Finding the biaxial strain in the (0001) plane that gives AlIn3O6 (R3) the volume per atom we want

Which biaxial strain in the (0001) plane gives AlIn3O6 (R3) a volume per atom of 12.292 Å³, to within 0.020 Å³? We find out by calculating with PBE in CP2K 2026.2. Here the calculations cover -1.6, -0.8, 0, +0.8 and +1.6 % and no other settings.

Our first try is at −0.8 %, and it comes out at 11.963 Å³. Right now we are too low. Here the physics helps: stretching a crystal usually gives it more volume. That points us to 0 %, which gives 12.073 Å³. We take a linear estimate through the last two runs: about +1.59 %. The nearest available setting, +1.6 %, gives 12.298 Å³. Close enough: the result sits within the tolerance, so the search ends here.